Aim of these runs: find the biaxial strain in the (010) plane at which the mean nearest-neighbour distance of CoPt3Si4 (P2_1/m) comes to 2.3602 Å within 0.0008 Å. Method: LDA, program: SIESTA 5.4.2. The settings available to me are 0, +1, +2 and +3 %, and no others.

First run at 0 %: 2.3486 Å. The value so far is too low. Since stretching a crystal usually moves its atoms apart, I moved to +1 %, which gives 2.3542 Å. From a straight line through the last two runs the target should lie at about +2.1 %. At +2 %, the closest I can use, I get 2.3597 Å. This is close enough to 2.3602 Å, and the search ends.

Below is each run from the steps above, kept in the order I carried them out.

```
strain (%),mean nearest-neighbour distance (Å)
0,2.3486
1,2.3542
2,2.3597
```